We determine the strain along [010] under uniaxial stress at which the band gap of TiGa2O5 (C2/c) reaches 2.270 eV within 0.006 eV, using PBE calculations in VASP 6.6.1. Within this study, simulations are restricted to -0.8, 0, +0.8 and +1.6 %.

At 0 %, the initial calculation yields 2.311 eV.
The value exceeds the target. Since a single run gives no direction, we try -0.8 % next, obtaining 2.354 eV.
The linear estimate from the last two runs is about +0.76 %. At +0.8 %, nearest to it, the result is 2.268 eV.
This value is within the tolerance, and the search stops here after three runs.